Which of 12 crystals that contain magnesium has a volume per atom of 10.46 Å³, within 0.60 Å³? We calculate volume per atom for one candidate at a time, at the MACE-MPA-0 level with MACE 0.3.16. Each candidate's mean atomic mass, available beforehand, is tabulated below.

| candidate | mean atomic mass (u) |
|---|---|
| LiMgBO3 (C2/c) | 15.0 |
| MgGeO3 (R32) | 29.0 |
| Mg2Ni (I4/mcm) | 35.8 |
| Mg3Pd3P4 (P-43m) | 51.6 |
| Mg2ScTaO6 (Fm-3m) | 37.1 |
| Mg5SeS4 (Cm) | 32.9 |
| MgZn3Cd2O6 (Pmmm) | 45.1 |
| MgZn2O3 (Imm2) | 33.8 |
| MgZnHg2Se4 (Pmm2) | 100.8 |
| MgZn4O5 (R-3m) | 36.6 |
| Mg2BiSbN4 (I-4m2) | 54.4 |
| CaMg2Ni3H9 (P-3m1) | 18.3 |

For crystals that contain magnesium, earlier results show that a higher mean atomic mass mostly goes with a larger volume per atom. This trend guides the choice of the next candidate.

1. The calculation for Mg2Ni comes first and returns 17.35 Å³.
2. A lower mean atomic mass is needed, and LiMgBO3 (15.0 u) is calculated next, returning 9.48 Å³.
3. Linear estimation from the latest pair suggests a mean atomic mass near 17.6 u, so CaMg2Ni3H9 (18.3 u) is next, yielding 7.93 Å³.
4. This departure for CaMg2Ni3H9 shows that mean atomic mass does not fully determine the outcome. We continue with the remaining candidates. Since the value is too low, MgGeO3 is tried next, having a higher mean atomic mass of 29.0 u. It yields 10.02 Å³.

This crystal is the one sought, and the search ends after four runs.